For ScNbFe2Mo2 (Imm2), the transverse strain should be 0.28 %, within 0.03 %. Which strain along [010] under uniaxial stress gives this? PBEsol calculations in VASP are used to find out. The available settings are -1, -0.5, +0.5 and +1 %, and no others.

At -0.5 %, the first run gives 0.15 %.
The current value is too low. Physics tells us that a crystal that is stretched in one direction usually shrinks across it. This points to -1 %, which gives 0.30 %.
This meets the target 0.28 %. No further runs are needed.
To hit 0.28 % exactly, interpolation suggests a setting of about -0.933 %.